Target: density of K2ReBr6 (Fm-3m) equal to 4.118 g/cm³ ± 0.004 g/cm³, varying the biaxial strain in the (001) plane. Method: CHGNet 0.3.0, run in the chgnet package. Runs can be performed at -1.2, 0, +1.2 and +2.4 %, and at no other setting.

A first calculation at 0 % returns 4.145 g/cm³. Present result: too high. Relevant relation: stretching a crystal usually lowers its density. Next setting: +2.4 %. Result at +2.4 %: 4.099 g/cm³. Assuming a straight line through the last two results, the target lies near +1.4 %. The run is made at the closest available setting, +1.2 %, and gives 4.116 g/cm³. The tolerance is met, and no further runs are needed. The search took three runs.

The table gives every run in order of execution.

| strain (%) | density (g/cm³) |
|---|---|
| 0 | 4.145 |
| 2.4 | 4.099 |
| 1.2 | 4.116 |